Screening crystals that contain cadmium by formation energy

Which of 16 crystals that contain cadmium has a formation energy of -0.8312 eV/atom, within 0.0800 eV/atom? The formation energy is calculated with r2SCAN in GPAW, one candidate at a time.

Known mean atomic mass of the candidates:

| candidate | structure | mean atomic mass (u) |
|---|---|---|
| CsCdCO3F | P-6m2 | 46.33 |
| CdAg2SiTe4 | Aem2 | 108.33 |
| Mg2CdGeO4 | Cm | 37.21 |
| ZnCd3TeSe2S | Amm2 | 90.03 |
| CdMoSnO6 | P312 | 47.01 |
| Cd5Te4Se | I-4 | 115.14 |
| Mg3CdTe2S2 | Cmm2 | 63.08 |
| Sr2CdSi2O7 | P-42_1m | 37.98 |
| Cd4TeSe2S | P3m1 | 95.91 |
| Cd3Pb | Cu3Au type | 136.11 |
| Cd3BiAs2N | P-6m2 | 101.44 |
| ZnCd3SeS3 | Pm | 72.22 |
| ZrCdN2 | P3m1 | 57.91 |
| ZnBe5Cd3Hg3S12 | P31m | 59.76 |
| Mn2Cd4Se3S3 | P3m1 | 74.38 |
| CdSnB4 | Pmmm | 45.73 |

In earlier results for crystals that contain cadmium, mean atomic mass and formation energy mostly rise together. A candidate with a higher mean atomic mass is therefore expected to have a higher formation energy.

First: Sr2CdSi2O7. Result: -2.8767 eV/atom. Below the target. CdAg2SiTe4 has a higher mean atomic mass, 108.33 u, and gives -0.1493 eV/atom. The last two results, joined by a straight line, reach the target at a mean atomic mass of about 90.74 u. Of those left, ZnCd3TeSe2S (90.03 u) is closest. It gives -0.6713 eV/atom. Linear estimate: a mean atomic mass of about 84.42 u. Nearest remaining candidate: Mn2Cd4Se3S3, at 74.38 u. Result: -0.8409 eV/atom. The result lies within the tolerance, so this is the crystal being sought.